Target: a phonon-limited resistivity at 300 K of 12.2 μΩ cm ± 1.0 μΩ cm. Candidates: 10 crystals that contain aluminium. Method: PBEsol, the unnamed code, one candidate per run.

Earlier calculations give the following values of Drude plasma energy for the candidates.

```
candidate  structure  Drude plasma energy (eV)
TiAlNiCu       F-43m                       3.3
Ti2AlN          R-3m                       3.6
Al2Mo         P4/mmm                       3.9
AlAgPtRu       F-43m                       4.9
Al2Ru         P4/mmm                       6.5
TaAl2Ru3      P4/mmm                       4.9
Al5Co           P2/m                       5.2
TiAl            Pmma                       3.7
TiAl       NiAs type                       4.9
Sc2AlSi2        Immm                       4.2
```

The choice is guided by earlier results for crystals that contain aluminium: in most of them, a higher Drude plasma energy is accompanied by a lower phonon-limited resistivity at 300 K.

Candidate 1: TiAlNiCu. Result: 33.8 μΩ cm. Too high. Moving to a higher Drude plasma energy, the search takes Al5Co, whose Drude plasma energy is 5.2 eV, and obtains 11.6 μΩ cm. The crystal sought has thus been found, and the search is complete.